We look for the biaxial strain in the (001) plane at which KLi4NbO5 (P-1) has a band gap of 3.981 eV, within 0.005 eV. The runs use PBEsol in VASP 6.6.1. Admissible settings: -1.5, 0, +1.5 and +3 %. No intermediate values can be computed.

A first calculation at 0 % returns 4.017 eV.

The value lies above the target. With only one run, the direction is unknown, so +1.5 % is tried next. It yields 3.982 eV.

The result lies within the tolerance, and the search stops here, after two runs.